We search 13 crystals of space group Cmc2_1 for one with a mean nearest-neighbour distance of 2.56 Å to within 0.04 Å, running LDA calculations in CP2K one candidate at a time.

Here are the candidates together with their known mean atomic mass.

| candidate | mean atomic mass (u) |
|---|---|
| Cd3TeS2 | 88 |
| Si5Ge | 36 |
| Si5C | 25 |
| Ag2SiTe3 | 104 |
| MgZn2O3 | 34 |
| Al2O3 | 20 |
| In2S3 | 65 |
| NaSi2N3 | 20 |
| MoP2 | 53 |
| Cu2SiS3 | 42 |
| ZrGeTe4 | 112 |
| Si2N2O | 20 |
| Ag2SnTe3 | 120 |

For crystals of space group Cmc2_1, earlier results suggest a simple guide: a higher mean atomic mass usually comes with a larger mean nearest-neighbour distance.

For Ag2SnTe3, the first candidate, we obtain 2.73 Å. Too high. We move to Ag2SiTe3, whose mean atomic mass is lower at 104 u, and get 2.57 Å. That lies close enough to 2.56 Å, so this is the crystal the search was meant to find.